The target is a minimum direct gap of 1.844 eV for Zr3Hf2S10 (single layer), within 0.030 eV. We calculate with r2SCAN in the unnamed plane-wave code to locate the biaxial strain in its plane that gives it. Runs are available at -2.4, -1.2, 0, +1.2 and +2.4 % and at no other setting.

A first calculation at 0 % gives 1.595 eV. The value lies below the target. With only one run, the direction is unclear, so a second run at +1.2 % follows and gives 1.726 eV.

Drawing a straight line through the last two results places the target near +2.3 %. We take +2.4 %, the nearest setting we can use, and obtain 1.842 eV. The value is close enough to the target, so the search concludes after three runs.